I went looking among 8 crystals of space group P-6m2 for one with a net spin moment per atom of 0.699 μB (tolerance 0.050 μB), running VASP with revTPSS on one candidate after another. The atomic positions and cells were taken from a prior PBE relaxation. The table below lists the density of states near the Fermi level of each candidate, which I took from earlier calculations.

```
candidate  DOS within 0.2 eV of the Fermi level (states/eV per atom)
Zr3Mn3Sn2                                                        0.9
Fe2CoNi                                                          1.1
Sc3Mn3Sn2                                                        0.8
MnZn3                                                            0.7
Ta3Mn3Sn2                                                        0.9
Fe2CoPd                                                          1.3
CoNiPd                                                           1.1
Cr3Fe3Sn2                                                        0.6
```

Among crystals of space group P-6m2, a higher density of states near the Fermi level has mostly gone with a larger net spin moment per atom in earlier results. I let that steer which candidate to try.

I started with Zr3Mn3Sn2, whose net spin moment per atom came out at 1.249 μB. The result exceeded the target, and a candidate with a lower density of states near the Fermi level was chosen, MnZn3 at 0.7 states/eV per atom. This gave 0.677 μB. So this one fits, and I did not need to look further.